# Finding the pressure at which MoH3F3 (R3m) reaches a target lattice parameter c

This search varies the pressure for MoH3F3 (R3m) until its lattice parameter c comes within 0.01 Å of 4.62 Å. Each run uses HSE06+D3 in VASP. Runs are possible only at 0, 4, 8 and 12 GPa.

A run at 8 GPa opens the search with 4.68 Å.

The current result is too high. It is known that pressure usually shortens the lattice parameters. This points to 12 GPa, which gives 4.62 Å. The target of 4.62 Å is reached at 12 GPa, where the value is 4.62 Å.